For GaSe (NiAs type), at which biaxial strain in the (11-20) plane does the volume per atom come to 22.169 Å³ within 0.050 Å³? This is settled by rev-vdW-DF2 calculations in CP2K. We can run at 0, +1, +2 and +3 % and at no other settings.

First run at 0 %: 21.585 Å³. Because stretching a crystal usually gives it more volume, and the current value is too low, +2 % is the setting to try next. It gives 22.181 Å³. This meets the target of 22.169 Å³ to within the tolerance, and the search ends. Exactly 22.169 Å³ would fall at about +1.96 %, interpolating between the runs.